## Finding a crystal with a wanted volume per atom among crystals that contain aluminium

Using MACE-MPA-0 in MACE 0.3.16, I calculated the volume per atom for one candidate at a time, to find which of 11 crystals that contain aluminium reaches 13.506 Å³ within 0.800 Å³. The known values of mean atomic mass for the candidates are these:

```
candidate          mean atomic mass (u)
AlGa6Sb7 (Imm2)                   92.69
Al2GaNi2 (P3m1)                   48.21
AlCoCu (I4mm)                     49.82
Hf4Al6AgAu (C2/m)                 98.39
AlB2PN2 (I-4m2)                   17.93
Al3Pt2 (P-3m1)                    94.22
Y4AlGaAs6 (P3m1)                  75.16
MgAlGaO4 (Imma)                   26.43
Mn2AlCo (F-43m)                   48.95
Sc2AlN3 (C2/c)                    26.49
Al2GaIn4Sb7 (R3m)                102.52
```

Among crystals that contain aluminium, a higher mean atomic mass has mostly gone together with a larger volume per atom in earlier results, and this guided the search.

The first candidate was Al3Pt2, for which the volume per atom came out as 16.159 Å³.

This value is too high. A lower mean atomic mass was called for, so I chose AlGa6Sb7, at 92.69 u, which gave 29.825 Å³.

The result for AlGa6Sb7 moved away from the target, against the rule of thumb, so the mean atomic mass is evidently not all that counts. I continued the search nonetheless. As the value was too high, I moved to Sc2AlN3, whose mean atomic mass of 26.49 u is lower. It gave 10.535 Å³.

That is too low, so I took a crystal with a higher mean atomic mass next: Al2GaNi2, with a mean atomic mass of 48.21 u. It gave 13.903 Å³.

The search can stop here, as this crystal matches the target value, 13.506 Å³.